We ask at which strain along [001] under uniaxial stress the Fermi velocity of GaCo (CsCl type) reaches 3.528 ×10⁵ m/s, within 0.020 ×10⁵ m/s. HISS calculations in the unnamed code answer this. The structures come from an earlier relaxation with r2SCAN. Calculations are available only at 0, +1.2, +2.4 and +3.6 %.

A first run at 0 % yields 3.617 ×10⁵ m/s. The search began at an end of the available settings. That result exceeds the target. The next candidate is +2.4 %, on the only side left. It yields 3.322 ×10⁵ m/s.

A straight line through the last two runs reaches the target at about +0.7 %. The nearest available setting is +1.2 %. It gives 3.536 ×10⁵ m/s. This value is close enough to 3.528 ×10⁵ m/s. The search is complete after three runs.